Locating a target density of states near the Fermi level among crystals that contain cobalt

To identify which of 16 crystals that contain cobalt reaches a density of states near the Fermi level of 0.407 states/eV per atom, within 0.030 states/eV per atom, the candidates are calculated in turn with PBE in Elk. Prior to these calculations, the structures had been relaxed with PBEsol.

The mean atomic mass of each candidate is already known and is listed below.

```
candidate    structure  mean atomic mass (u)
CoN        zinc blende                    36
CoSe         NiAs type                    69
Fe3Co2Ni        P4/mmm                    57
CoNi2Si6         P-3m1                    38
Ti2CoPt         P4/mmm                    87
TaCo6Mo          P-6m2                    79
TaCo2Rh         P4/mmm                   100
Al3Co       Cu3Au type                    35
CoH          rock salt                    30
CoMo2             Fmmm                    84
TaNbCo6          P-6m2                    78
TaCoSi2           Pmmm                    74
Co2GeP           P-6m2                    55
CoSi2         fluorite                    38
TiAl2Co3         P-3m1                    46
AlCo         CsCl type                    43
```

Earlier results for crystals that contain cobalt indicate that a higher mean atomic mass mostly comes with a higher density of states near the Fermi level, and the candidates are chosen with this in mind. For TaCoSi2, taken first, the density of states near the Fermi level is found to be 0.662 states/eV per atom. Since the target has been exceeded, Co2GeP is chosen for its lower mean atomic mass of 55 u, and it gives 0.582 states/eV per atom. This is too high, so a crystal with a lower mean atomic mass is taken next: AlCo, with 43 u. It gives 0.408 states/eV per atom. This crystal matches the target of 0.407 states/eV per atom, and the search is stopped.